### Finding the strain along [110] under uniaxial stress at which MgSnTeSe (P4/mmm) reaches a target uniaxial stress

Calculations with PBE in VASP 6.6.1 determine at which strain along [110] under uniaxial stress the uniaxial stress of MgSnTeSe (P4/mmm) reaches 1.4 GPa within 0.2 GPa. Computations were restricted to -1.5, -0.75, +0.75 and +1.5 %.

Starting at −0.75 %, the result is −0.8 GPa. Because more stretching needs more tensile stress, a value that is too low calls for +0.75 %. This gives 0.7 GPa.

A straight line through the last two runs reaches the target at about +1.45 %. The nearest available setting, +1.5 %, gives 1.4 GPa. The target of 1.4 GPa is thus met within tolerance, after three runs.